Screening films that contain carbon by ionisation energy

Among 12 films that contain carbon, we looked for one with an ionisation energy of 5.8 eV, allowing 0.1 eV, and evaluated the candidates one by one with PBE in VASP. The table below lists the mean nearest-neighbour distance of each candidate, as known from earlier calculations.

```
candidate           crystal structure                   film  mean nearest-neighbour distance (Å)
NbSiC2(11-20)                     R3m                  6.4 Å                                 1.90
MgSnTeC(11-20)                    R3m                  5.8 Å                                 2.16
Si5SnC6(10-10)                   P31m                  9.5 Å                                 1.86
Si4GeC(010)                        Cm                  7.2 Å                                 2.03
Ag2CO3(001)                    P2_1/m                 10.0 Å                                 1.58
HfC(0001)                    P6_3/mmc                 11.6 Å                                 2.22
Mg2Sn2TeC2S(11-20)                  –  8 Å, S at the surface                                 2.27
MgAl2C2(10-11)                  P-3m1                 10.5 Å                                 2.08
Si2GeC(11-20)                    P3m1                  7.0 Å                                 2.05
TaSiC2(11-20)                     R3m                  6.4 Å                                 1.89
PbCO3(010)                       Pnma                  7.9 Å                                 1.53
HfSiC2(11-20)                  P6_3mc                  8.3 Å                                 1.93
```

Since films that contain carbon with a larger mean nearest-neighbour distance have mostly shown a lower ionisation energy in earlier results, the candidates are chosen with this in mind. The first candidate is Mg2Sn2TeC2S(11-20), whose ionisation energy comes out as 4.4 eV. The value is below the target, and the next candidate therefore has a smaller mean nearest-neighbour distance. For NbSiC2(11-20), with 1.90 Å, the result is 4.1 eV. The result for NbSiC2(11-20) moved away from the target, against the rule of thumb, so the mean nearest-neighbour distance is clearly not all that counts. We continued the search nonetheless. Since the result is too low, we chose PbCO3(010), whose mean nearest-neighbour distance is smaller at 1.53 Å, and obtained 6.8 eV. Since the result is too high, we chose Si5SnC6(10-10), whose mean nearest-neighbour distance is larger at 1.86 Å, and obtained 5.8 eV. With this the target of 5.8 eV is met within the tolerance, and this crystal is the answer.